Setting the volume per atom of Sr3TiRu2O9 (Cmmm) by varying the strain along [100] under uniaxial stress

Calculations with SevenNet-0 in SevenNet are used to find the strain along [100] under uniaxial stress at which the volume per atom of Sr3TiRu2O9 (Cmmm) equals 12.507 Å³ within 0.005 Å³. The choice is limited to 0, +0.75, +1.5 and +2.25 %, since calculations are possible at these settings and at no others.

First, 0 %: the run gives 12.474 Å³. It is known that stretching a crystal usually gives it more volume. Because the current value is too low, the next run used +0.75 % and obtained 12.505 Å³. Since the result is within the tolerance, the search ends.